### Finding a given formation energy among crystals of space group P-4m2

The target is a formation energy of -2.8920 eV/atom, within 0.1000 eV/atom. The candidates are 10 crystals of space group P-4m2. They are calculated one after the other with rev-vdW-DF2 in VASP.

For guidance, here is the known mean atomic mass of each candidate:

```
candidate  mean atomic mass (u)
FeCoTe2                      92
LuZnTlC2                     94
ZnGeSb2                      95
FeCoSe2                      68
Fe3CoTe4                     92
MgZnCl4                      39
ZnFeTe2                      94
ScTaO4                       48
TaAlO4                       45
FeNiSe2                      68
```

We rely on a trend seen in crystals of space group P-4m2. There, the formation energy is mostly higher when the mean atomic mass is higher. The trend applies only to crystals of space group P-4m2.

The first candidate is Fe3CoTe4. Its formation energy comes out at -0.0376 eV/atom. Since the result is too high, the next choice is TaAlO4, with a lower mean atomic mass of 45 u. The calculation gives -2.9579 eV/atom. The result matches the target within the tolerance. The search ends with this crystal after two runs.